**Dependence of the band gap of InB5N6 (P-62m) on pressure**

At which pressure does InB5N6 (P-62m) reach a band gap of 3.373 eV, within 0.030 eV? This is determined by calculations with HSE06@PBE in GPAW. Structure relaxation was carried out with r2SCAN+D3(BJ) prior to the calculations reported here. No runs are provided outside the set 0, 2, 4 and 6 GPa.

Run 1: 0 GPa, result 3.623 eV. After the first run, at a boundary setting, the value exceeded the target. The search continues on the one remaining side with 4 GPa, which yields 3.159 eV. Fitting a straight line to the last two results puts the target near 2.2 GPa. The run at 2 GPa, the closest available setting, gives 3.359 eV. That lies within the tolerance, so no further runs are made.

For reference, the complete list of runs follows, ordered by time of execution.

| pressure (GPa) | band gap (eV) |
|---|---|
| 0 | 3.623 |
| 4 | 3.159 |
| 2 | 3.359 |